Using Quantum ESPRESSO 7.5 with LDA, candidates among 12 crystals that contain aluminium are calculated one by one until one has a mean nearest-neighbour distance of 2.09 Å, within 0.03 Å. Already available for all candidates is the mean atomic mass:

| candidate | structure | mean atomic mass (u) |
|---|---|---|
| HfTaAl4 | F-43m | 77.9 |
| AlBN2 | P3m1 | 16.5 |
| Al2CuAg | Heusler | 56.3 |
| Al2SeO2 | I4/mmm | 33.0 |
| Al2InAs3 | I-4m2 | 65.6 |
| Al2GaInO6 | Cm | 33.5 |
| Al2Mo | P4/mmm | 50.0 |
| ZrHfAl4C5 | R3m | 39.8 |
| TiAlN2 | I-42d | 25.7 |
| VAlFeCo | F-43m | 48.2 |
| Ga3AlN4 | Cm | 36.5 |
| AlInAsP | P3m1 | 61.9 |

Guide for the choice: in earlier results for crystals that contain aluminium, mean atomic mass and mean nearest-neighbour distance mostly rise together.

For Al2Mo, taken first, the mean nearest-neighbour distance is 2.63 Å. To bring the value down, TiAlN2 is chosen (mean atomic mass 25.7 u, lower). Result: 1.91 Å. The last two results, joined by a straight line, point to a mean atomic mass of about 31.8 u. Taking Al2SeO2, at 33.0 u, gives 2.10 Å. Match found. The search ends with this crystal.